Calculations with PBEsol in GPAW with local orbitals were used to establish the biaxial strain in the (001) plane at which WO3 (P2_1/c) attained a band gap of 1.181 eV, with a tolerance of 0.006 eV. The grid of settings comprised -1, 0, +1 and +2 % only.

A first calculation was made at 0 % and gave 1.165 eV. As the first result lay below the target and its dependence on the setting was not yet known, the next run was made at +2 %. This gave 1.012 eV. Since the previous step went the wrong way, a run at -1 %, on the opposite side, was carried out. It yielded 1.179 eV. The result met the target of 1.181 eV within the tolerance, so no further runs were made.